### Adjusting biaxial strain in the (0001) plane to reach a chosen maximum zone-centre phonon frequency without LO shift in InAlSb2 (P3m1)

This search looks for the biaxial strain in the (0001) plane at which InAlSb2 (P3m1) reaches a maximum zone-centre phonon frequency without LO shift of 289 cm⁻¹, within 1 cm⁻¹. I ran the calculations with PBE in VASP. Only the settings -1.2, 0, +1.2 and +2.4 % are open to me for calculations.

I began with a run at +1.2 %, which gave 293 cm⁻¹. The value is above the target. To find the direction, I tried 0 %, which gave 296 cm⁻¹.

The linear estimate from the two latest runs is +2.8 %. Taking the nearest setting, +2.4 %, I obtained 289 cm⁻¹. The result lies within the tolerance of the target, so no further runs are needed.